We look for the strain along [111] under uniaxial stress that brings the volume per atom of Rh (fcc) to 13.73 Å³, within 0.02 Å³, using TM calculations in VASP 6.6.1. The accessible settings are limited to -1.2, 0, +1.2 and +2.4 %.

First run: +1.2 %, giving 13.83 Å³. 0 % is chosen next, because the value is too high and stretching a crystal usually gives it more volume. It gives 13.73 Å³. This matches the target of 13.73 Å³ within the tolerance, so the search ends after two runs.